Among 11 tin-doped crystals that contain silicon, one with a change in volume per atom of 2.341 %, within 0.060 %, is sought. Each candidate gets its own PET-OMat-S calculation in UPET 0.3.1.

Distance to the site's neighbours of each candidate, from earlier calculations:

| candidate | crystal structure | defect | mean distance to neighbours (Å) |
|---|---|---|---|
| CoNi3MoSi7 | R3m | Sn-doped, cell of 36 atoms | 2.498 |
| Be2SiGeP4 | I-4 | Sn-doped, cell of 32 atoms | 2.488 |
| Si3GeO8 | C2 | Sn-doped, cell of 24 atoms | 1.941 |
| Al2SiO5 | P-1 | Sn-doped, cell of 32 atoms | 2.060 |
| NiSiAs | half-Heusler | Sn-doped, cell of 24 atoms | 2.592 |
| FeSi | CsCl type | Sn-doped, cell of 32 atoms | 2.491 |
| W3MoSi8 | C2/m | Sn-doped, cell of 36 atoms | 2.720 |
| Zr5Si3 | P6_3/mcm | Sn-doped, cell of 32 atoms | 3.013 |
| Ti3TaSi4 | Pmmm | Sn-doped, cell of 32 atoms | 2.919 |
| Si6Ge | Cm | Sn-doped, cell of 28 atoms | 2.559 |
| SiGe2 | Pmn2_1 | Sn-doped, cell of 24 atoms | 2.603 |

The choice follows earlier results for tin-doped crystals that contain silicon: those with a larger distance to the site's neighbours mostly have a smaller change in volume per atom.

Starting with Sn-doped Zr5Si3: 1.518 %.

That is below the target, so the next candidate should have a smaller distance to the site's neighbours: Sn-doped SiGe2, whose distance to the site's neighbours is 2.603 Å. It gives 1.993 %.

To raise the result, the next crystal has a smaller distance to the site's neighbours: Sn-doped Be2SiGeP4, at 2.488 Å. Its calculation gives 2.438 %.

A straight line through the last two results puts the target at a distance to the site's neighbours of about 2.513 Å. Of those left, Sn-doped CoNi3MoSi7 comes nearest (2.498 Å) and gives 2.370 %.

The search ends here, with this crystal as the answer.